We seek the pressure at which the minimum direct gap of SrTi2PbO6 (P4/mmm) equals 2.058 eV to within 0.007 eV. The calculations use PBE as implemented in Quantum ESPRESSO 7.5. Runs are limited to 0, 3, 6, 9 and 12 GPa, and no intermediate settings are available.

At 12 GPa, the starting point, the result is 2.163 eV. At the extreme setting used first, the value was too high. Settings on one side are therefore the only ones left, and 6 GPa was tried next. It gave 2.094 eV.

A linear estimate from the last two results places the target near 2.9 GPa. We therefore run at 3 GPa, the closest available setting, and obtain 2.056 eV. The result is within the tolerance of the target value, so no further runs are needed.